Target: an effective hole mass of 2.40 mₑ, within 0.08 mₑ, among 8 crystals of space group R3. Each candidate is calculated separately with RPBE in SIESTA. Structures: relaxed with PBEsol prior to the calculations reported here.

The minimum direct gap of each candidate, known from earlier calculations, is listed below.

| candidate | minimum direct gap (eV) |
|---|---|
| AlGa2InS6 | 1.4 |
| AlGa4InP6 | 1.5 |
| Sc2Al3In3O12 | 3.3 |
| Li2TaNbO6 | 3.5 |
| In3BiO6 | 2.4 |
| Li2NbBiO6 | 1.7 |
| MgCdGeSnO6 | 1.7 |
| MgZnGeSnO6 | 2.7 |

The selection uses a trend seen in earlier results for crystals of space group R3: a larger minimum direct gap mostly comes with a larger effective hole mass.

Run 1: Li2NbBiO6, effective hole mass 2.29 mₑ.

Since the result falls short of the target, the search turns to In3BiO6, whose minimum direct gap is larger, at 2.4 eV. Its result is 2.40 mₑ.

This crystal satisfies the tolerance for the target value 2.40 mₑ, which ends the search after two runs.